# TaV2BiO10 (Pm): finding the pressure that gives the wanted lattice parameter c

At what pressure does the lattice parameter c of TaV2BiO10 (Pm) reach 12.7371 Å, within 0.0060 Å? We answer this with PBE calculations in VASP. Pick from 0, 2, 4 and 6 GPa. Those are the only settings we can run.

At 0 GPa, the first run gives 12.8162 Å.
The last value was too high. Since pressure usually shortens the lattice parameters, the right move is toward 2 GPa. The result there is 12.7744 Å.
Draw a straight line through the last two results. It hits the target near 3.8 GPa. We run at 4 GPa, the closest setting we have, and get 12.7352 Å.
The search ends here, after three runs, since this result meets the target within the tolerance.

For reference, the table collects every run described so far. They appear in the order they were made.

\begin{tabular}{lr}
\hline
pressure (GPa) & c (Å) \\
\hline
0 & 12.8162 \\
2 & 12.7744 \\
4 & 12.7352 \\
\hline
\end{tabular}